At which biaxial strain in the (001) plane does the in-plane stress of HfMoS4 (Pm) come to 3.2 GPa within 0.4 GPa? This was determined from a series of PBE+D3(BJ) calculations performed with VASP. Runs are available at -2, -1, +1 and +2 % and at no other settings.

We began at +2 %, which yields 4.2 GPa.

The current value is too high. As more stretching needs more tensile stress, the appropriate next setting is +1 %, and this yields 2.1 GPa. Settings +1 % and +2 % are adjacent among those available, and the target of 3.2 GPa lies between their results, yet neither result falls within the tolerance. The closer of the two is +2 %, with 4.2 GPa. A linear interpolation between the two results reaches the target at about +1.5 %.